# Adjusting the pressure until ZnBeS2 (P-4m2) has the wanted isotopically pure lattice thermal conductivity at 300 K

You want to know what pressure brings the isotopically pure lattice thermal conductivity at 300 K of ZnBeS2 (P-4m2) to 35.9 W/(m K), give or take 0.4 W/(m K). I find out with PBEsol in Quantum ESPRESSO 7.5. I can run the calculations at 0, 1.5, 3 and 6 GPa and at no other settings.

My first run is at 0 GPa. It gives 33.4 W/(m K).

A value below the target came from the very first run, which used an extreme setting. Only the settings on the opposite side are left, and 1.5 GPa is tried next, giving 36.1 W/(m K). This lies within the tolerance, so I stop the search.